## Ba3SnO4 (single layer): determination of the strain along a shortest lattice vector under uniaxial stress that yields a specified minimum direct gap

The aim is to find the strain along a shortest lattice vector under uniaxial stress at which the minimum direct gap of Ba3SnO4 (single layer) reaches 1.144 eV, within 0.009 eV. This is determined by calculations with PW91 in PySCF. The crystal structures used here had previously been relaxed with PBEsol. Calculations are available only at -1, 0, +1 and +2 %.

The first setting tested was -1 %, giving 1.022 eV.

The first run was made at the extreme end of the available settings, and its result was too low. Only settings on one side therefore remain, and +1 % was taken next. It gave 1.146 eV. The target of 1.144 eV is thereby met within the tolerance, and the search was stopped.